Which of the crystals that contain aluminium reaches the wanted band gap

This section follows a search through 12 crystals that contain aluminium for a band gap of 3.16 eV, with a tolerance of 0.09 eV, where each candidate was calculated in turn with WC in GPAW 26.7.0. Before these calculations, all structures were relaxed with PBEsol. Known values of the mean atomic mass for all candidates are collected in the following table.

```
candidate	mean atomic mass (u)
AlGa4N5 (I-4)	37.59
AlGa3SbAsP2 (Amm2)	61.85
ScAlN2 (P3m1)	24.99
GaAlN2 (C2/m)	31.18
MnAl2Cu (P4/mmm)	43.11
TiAl2Cu (P4/mmm)	41.34
Sc2AlGaS6 (R3)	37.90
AlCuO2 (P6_3/mmc)	30.63
AlAs (Cmcm)	50.95
Al2GaSb3 (P3m1)	81.49
AlGa2P3 (I-4m2)	43.23
Al4GaInP6 (Cm)	39.86
```

The choice of candidates was guided by a trend seen earlier for crystals that contain aluminium: where the mean atomic mass is higher, the band gap is mostly smaller.

The first candidate is MnAl2Cu, whose band gap comes out as 0.00 eV.

As the result falls short of the target, ScAlN2, with a lower mean atomic mass of 24.99 u, is calculated next and gives 3.18 eV.

This is the crystal the search was looking for, so no further candidates were examined.